### Search for the strain along [100] under uniaxial stress at which Co3Ni2Si10 (C2/m) reaches a given volume per atom

The search looks for the strain along [100] under uniaxial stress that brings the volume per atom of Co3Ni2Si10 (C2/m) to 12.27 Å³ within 0.01 Å³, using LDA calculations in CP2K. Calculations can be run at -3, -2, -1 and 0 % and at no other settings.

At 0 %, the first calculation gives 12.30 Å³. So far the value is too high. Given that stretching a crystal usually gives it more volume, -2 % is run next and produces 12.19 Å³.

From a straight line through the last two results, the target lies near -0.5 %. At -1 %, the closest available setting, the result is 12.25 Å³. No setting meets the tolerance. -1 % and 0 % are neighbours whose results bracket 12.27 Å³, and the closer of the two is -1 % at 12.25 Å³. Linear interpolation places the target near -0.6 %.